Target minimum optical phonon frequency within crystals of three elements

The question is which of 10 crystals of three elements has a minimum optical phonon frequency of 178 cm⁻¹, within 5 cm⁻¹. The minimum optical phonon frequency is calculated for one candidate at a time with AM05 in SIESTA 5.4.2.

The following table shows the bulk modulus for each candidate. The values come from earlier calculations.

\begin{tabular}{lr}
\hline
candidate & bulk modulus (GPa) \\
\hline
BaYO3 (Imma) & 98.21 \\
Zn6Se5S (P3m1) & 71.77 \\
Cd2TeSe (P3m1) & 46.19 \\
YAlN2 (R-3m) & 195.06 \\
MgGeN2 (R3m) & 126.58 \\
TiHgN2 (P3m1) & 135.83 \\
GeSn2S3 (P-3m1) & 61.71 \\
LaAl3Hg (I4mm) & 82.72 \\
Hg3SeS2 (Imm2) & 69.65 \\
GaCu6Sb (Pmm2) & 135.56 \\
\hline
\end{tabular}

Among crystals of three elements, a higher bulk modulus mostly goes with a higher minimum optical phonon frequency. This rule comes from earlier results. It is used to pick the next candidate.

1. For Cd2TeSe, the first candidate, the minimum optical phonon frequency is 31 cm⁻¹.
2. The target is higher. Hence YAlN2 is tried, whose bulk modulus is higher at 195.06 GPa. Its value is 176 cm⁻¹.

This crystal is the one that was looked for.